A film height of 3.175 Å, within 0.006 Å, is targeted for Nb3SnSe2S6 (single layer) by varying the biaxial strain in its plane. All runs were made in CP2K 2026.2 with PBE. It should be kept in mind that calculations are possible at 0, +1.5, +3 and +6 % and at no other settings.

Starting at 0 %, the result is 3.292 Å. The first run was made at an extreme of the available settings, and its result was too high. Only settings on one side therefore remain, so +1.5 % was tried next. This gave 3.261 Å. The linear estimate based on the last two points is about +5.7 %. Since +6 % is the nearest setting that can be used, it was run next and yields 3.172 Å. That lies within the tolerance, and no further runs were needed.